Let's find which of 9 films that contain indium reaches an ionisation energy of 5.594 eV, within 0.080 eV. The ionisation energy of each candidate comes from PBE+D3(BJ) in CP2K, one at a time.

From earlier calculations, we already know the band gap of each candidate:

```
candidate	crystal structure	film	band gap (eV)
InAs(110)	zinc blende	10.8 Å	0.600
In2O3(0001)	R-3c	4.9 Å	1.120
AlGa2In3As3P3(10-10)	P31m	18.5 Å	0.727
In2Si2O7(110)	C2/m	10.3 Å	2.074
AlGaInSb3(11-20)	P3m1	4.4 Å	1.098
InP(110)	zinc blende	12.6 Å	1.055
In5SbAs2P2(100)	Imm2	6.6 Å	0.544
AlInO3(100)	C2/m	12.8 Å	2.377
InN(11-20)	wurtzite	3.6 Å	1.090
```

For films that contain indium, the band gap and the ionisation energy have mostly risen together in earlier results: a larger band gap, a higher ionisation energy. That tells us where to look next. We start with In5SbAs2P2(100), and its ionisation energy comes out at 4.866 eV. Since that's too low, we look for a larger band gap. For InP(110) the band gap is 1.055 eV, and the result is 5.290 eV. We're under the target, so the next candidate should have a larger band gap. In2O3(0001) has 1.120 eV, and it comes out at 5.705 eV. The result is above the target, so we pick a crystal with a smaller band gap, namely InN(11-20) at 1.090 eV, and get 5.589 eV. Since the result is within the tolerance of the target value, this is the crystal we wanted.